Problem: which of the 13 crystals that contain boron has a volume per atom of 10.00 Å³, to within 0.40 Å³? The volume per atom is calculated with r2SCAN in the unnamed plane-wave code, one candidate at a time. The table gives the known mean atomic mass of each candidate.

| candidate | mean atomic mass (u) |
|---|---|
| VB (rock salt) | 31 |
| ZrHfSiB (P4/mmm) | 77 |
| LaCr2B6 (Immm) | 34 |
| Al3BAs2P2 (Fmm2) | 38 |
| LuRh3B2 (P6/mmm) | 84 |
| ZrTiNb2B8 (Cmmm) | 34 |
| B3PC6N2 (P1) | 14 |
| TaV2B6 (R-3m) | 39 |
| LaIr3B2 (P6/mmm) | 123 |
| GdB6 (Pm-3m) | 32 |
| Al5B3N8 (Pm) | 17 |
| Al2InB3As6 (Cm) | 54 |
| SrPt6B2 (P6/mmm) | 142 |

In earlier results for crystals that contain boron, the mean atomic mass and volume per atom mostly rise together, a higher mean atomic mass going with a larger volume per atom. This shapes the choice.

Candidate 1 is Al2InB3As6, with a volume per atom of 19.06 Å³. Too high, so B3PC6N2 is tried next, with its lower mean atomic mass of 14 u. Result: 6.66 Å³. A straight line through the last two results puts the target at a mean atomic mass of about 25 u. Of those left, VB is nearest (31 u) and gives 9.72 Å³. That matches the target within the tolerance, and the search is complete after three runs.